## Finding the share of Ca replaced by Sr that gives Ca3BiN (Pm-3m) a chosen transverse speed of sound

In this part I wanted to find out at which share of Ca replaced by Sr the transverse speed of sound of Ca3BiN (Pm-3m) reaches 2.923 km/s, within 0.030 km/s. To answer this I ran calculations with PBEsol in VASP 6.6.1. Only 0, 33.3, 66.7, 83.3 and 100 % could be used as settings in my runs.

At 83.3 %, where I began, the value came out as 2.680 km/s.

With the value too low and only one point so far, I needed a second run to see the trend. At 100 % I got 2.621 km/s.

Using the last two runs for a linear estimate, I expected the target at roughly 15 %. At 0 %, the closest setting I had, the result was 3.190 km/s.

A straight line through the last two runs reaches the target at about 47 %. The nearest setting I could use was 33.3 %, and it gave 2.942 km/s.

That is close enough to the target of 2.923 km/s, and the search ended after four runs.